# Tuning the density of SrHfO3 (cubic perovskite) by pressure

To establish the pressure at which the density of SrHfO3 (cubic perovskite) equaled 7.559 g/cm³ to within 0.020 g/cm³, a series of BLYP calculations was run in Quantum ESPRESSO. Only the settings 0, 3, 6 and 9 GPa were available for the calculations.

At 0 GPa, the initial run resulted in 7.168 g/cm³. It is known that pressure raises the density. As the current value was too low, 3 GPa was tried next and yielded 7.304 g/cm³. A straight line through the last two runs reached the target at about 8.6 GPa. The nearest available setting, 9 GPa, gave 7.555 g/cm³. The target of 7.559 g/cm³ was thus met within the tolerance, and no further runs were made.